We seek the strain along [0001] under uniaxial stress at which ZnSe (wurtzite) has a minimum direct gap of 2.662 eV, to within 0.007 eV. The answer comes from mBJ calculations run in VASP. The atomic positions and cell shapes had been optimised with PBE in advance. The accessible settings are limited to -0.8, 0, +0.8 and +1.6 %.

A first run at +1.6 % gives 2.613 eV. The opening run, at an outermost setting, returned a value below the target. All remaining candidates lie on one side of it. The search continues with +0.8 %, which gives 2.661 eV. This meets the target of 2.662 eV within the tolerance. Two runs were needed in total.